Which of 13 point defects in crystals that contain selenium has a change in volume per atom of 2.660 %, within 0.200 %? We calculate the change in volume per atom with PBE+D3(BJ) in VASP 6.6.1, one candidate after another.

Earlier calculations give the distance to the site's neighbours of each candidate, as the following table lists.

```
candidate   crystal structure                      defect  mean distance to neighbours (Å)
W2SeS3                   P3m1                     8.33% P                             2.41
HfTiSe2S2               P-3m1                    12.5% Br                             2.70
WSeS                   P6_3mc  Br-doped, cell of 24 atoms                             2.63
Mo2TeSe3                 P3m1   P-doped, cell of 24 atoms                             2.40
TaNbTe2Se2              P-6m2                    11.1% In                             2.77
NbWSe2S2                 P3m1                    12.5% Sb                             2.95
Ga4TeSe3                 P3m1   S-doped, cell of 32 atoms                             2.40
PtSn3Se8                 P2/m  Nb-doped, cell of 24 atoms                             2.60
In4TeSe2S                P3m1  Bi-doped, cell of 32 atoms                             2.93
PtSeS                    P3m1                    6.67% Bi                             2.72
ReMo3Se2S6                 Cm                    16.7% Cl                             2.72
In4Se3S                  P3m1   I-doped, cell of 32 atoms                             2.98
Sn2Se3S                  P3m1  Bi-doped, cell of 24 atoms                             2.87
```

For point defects in crystals that contain selenium, earlier results link a larger distance to the site's neighbours to a mostly larger change in volume per atom, and the search relies on this link.

The search starts at Bi-doped In4TeSe2S, whose change in volume per atom is −0.609 %. The result is too low. A larger distance to the site's neighbours points to I-doped In4Se3S, with 2.98 Å, and the calculation gives 2.606 %. With this value within the tolerance, the search has found its crystal after two runs.